Searching films that contain nickel for a given work function

Target: a work function of 4.177 eV, within 0.060 eV. Candidates: 14 films that contain nickel. Each is calculated in turn with PBEsol, using VASP 6.6.1. Known mean nearest-neighbour distances of the candidates, from earlier calculations:

| candidate | crystal structure | film | mean nearest-neighbour distance (Å) |
|---|---|---|---|
| LuNi4As2(001) | P4_2/mnm | 3.7 Å | 2.3424 |
| AlNiRu(001) | Cmcm | 5.7 Å | 2.4980 |
| InNi2Sb(010) | Pmn2_1 | 12.2 Å | 2.5208 |
| TiNiSi4(11-20) | R-3m | 7.3 Å | 2.3225 |
| NiP2(001) | C2/c | 12.1 Å | 2.1697 |
| HfNiGe2(100) | Pmn2_1 | 5.8 Å | 2.5052 |
| Y2Nb2NiPd(110) | – | 9 Å, Ni at the surface | 2.6676 |
| Ni3Cu4(100) | C2/m | 8.2 Å | 2.4222 |
| NiPtSiGe(100) | Pmn2_1 | 3.5 Å | 2.3584 |
| ZrNi(010) | Cmcm | 14.8 Å | 2.6072 |
| InNi(10-10) | P6/mmm | 7.5 Å | 2.5593 |
| Ni3S2(0001) | R32 | 14.0 Å | 2.1990 |
| VNiPt(001) | C2/c | 4.3 Å | 2.4309 |
| CoNiRu2(110) | Pmmm | 4.2 Å | 2.4430 |

The choice uses a trend from earlier results for films that contain nickel: where the mean nearest-neighbour distance is larger, the work function is mostly smaller. HfNiGe2(100) is calculated first and gives 4.383 eV. To lower the result, the next crystal has a larger mean nearest-neighbour distance: InNi(10-10), 2.5593 Å, giving 4.202 eV. This is the crystal sought, and the search stops here after two runs.